8 sheets that contain antimony are candidates. Target electron affinity: 4.24 eV, within 0.01 eV. Each is calculated in turn with HSE06+D3(BJ) in VASP 6.6.1. Relaxation of the structures was done earlier, with PBE+D3(BJ).

From earlier calculations, the candidates have the following band gaps.

| candidate | form | band gap (eV) |
|---|---|---|
| BiSbBr6 | single layer | 3.30 |
| Sb4Se3S3 | 2 layers | 1.48 |
| BiSbS3 | 2 layers | 1.07 |
| BiSb3Te6 | single layer | 1.12 |
| Sb2Te3 | 3 layers | 0.41 |
| Sb2Te2Se | 2 layers | 0.60 |
| Bi3SbTe6 | single layer | 1.34 |
| Sb2Se3 | 2 layers | 1.21 |

Earlier results for sheets that contain antimony show that those with a larger band gap mostly have a smaller electron affinity. This guides the choice.

Sb4Se3S3 first: 4.00 eV.

The result is too low, so Sb2Te2Se follows, its band gap smaller at 0.60 eV. Result 4.31 eV.

The last two results, joined by a straight line, reach the target at a band gap of approximately 0.80 eV. The next candidate is therefore BiSbS3 (1.07 eV), giving 5.00 eV.

With BiSbS3 the result moved away from the target. So band gap is not all that counts, and the search continues. To bring the result down, Bi3SbTe6 was tried, having a larger band gap of 1.34 eV. It gives 4.24 eV.

That meets the target. The search ends with this crystal after four runs.